I sought the biaxial strain in the (001) plane at which the band gap of AlGaIn2N4 (I-4) reaches 0.717 eV within 0.010 eV, using PBEsol calculations in VASP. Calculations can be carried out only at the following settings: -1.5, 0, +1.5 and +3 %.

The initial calculation at 0 % resulted in 0.950 eV. The result is too high, but one point cannot show the direction of change, so I added a run at +1.5 %. This gave 0.829 eV. The last two runs, joined by a straight line, point to about +2.9 %. At +3 %, the closest available setting, I obtained 0.720 eV. With this value inside the tolerance, I stopped the search after three runs in total.